# Finding the pressure that gives Si5Ge4Sn (R3m) the right lattice parameter c

This search looks for the pressure that brings the lattice parameter c of Si5Ge4Sn (R3m) to 48.8424 Å, to within 0.0400 Å, using LDA in SIESTA 5.4.2. Because runs can only be performed at 0, 1, 2 and 4 GPa, the question comes down to choosing among these settings.

A first calculation at 4 GPa yields 48.0823 Å. It is known that pressure usually shortens the lattice parameters. Since the value found so far is too low, the search shifts accordingly to 1 GPa, where the result is 48.6170 Å.

Fitting a straight line to the last two points puts the target near −0.3 GPa. At 0 GPa, the nearest setting available, the result is 48.8180 Å. This result is close enough to the target of 48.8424 Å, and the search stops.